At what strain along [111] under uniaxial stress does the uniaxial stress of TiN (rock salt) reach 7.84 GPa, to within 0.80 GPa? This is answered with a series of RPBE calculations in VASP 6.6.1. No intermediate settings are available, as runs are limited to -2, -1, +1 and +2 %.

Starting at -1 % gives a value of -4.01 GPa.

Because more stretching needs more tensile stress and the current value is too low, the workflow selects +1 % as the next setting. It returns 3.96 GPa.

Drawing a straight line through the two most recent points suggests about +2.0 %. The closest setting that can be used is +2 %, yielding 7.92 GPa.

This lies within the tolerance, so the search ends.